Target: a minimum direct gap of 2.091 eV for MgZnO2 (Cm), within 0.010 eV. Calculations with PBE+D3(BJ) in VASP search over pressure. The geometries come from an earlier relaxation with PBEsol. Runs can be made at 0, 3, 6 and 12 GPa and at no other settings.

A first calculation at 0 GPa yields 1.972 eV. The first run used the extreme setting and gave a value that is too low, so only settings on one side remain. The next is 6 GPa, which gives 2.090 eV. This is within tolerance of the target, 2.091 eV, and the search ends after two runs.